At which pressure does the minimum direct gap of Sc2AlIn3N6 (P1) reach 1.74 eV, within 0.01 eV? This is answered with PBE calculations in VASP. The available settings are limited to 0, 2.5, 5 and 7.5 GPa.

The search begins at 0 GPa, with a result of 1.67 eV. The first run used the setting at one end of the range, and its value came out too low. That leaves only the settings on one side, so 5 GPa is tried next. It gives 1.80 eV. By a linear estimate the target lies at about 2.7 GPa. The next run is at the nearest available setting, 2.5 GPa: 1.74 eV. This meets the target of 1.74 eV within tolerance, so no further runs are needed.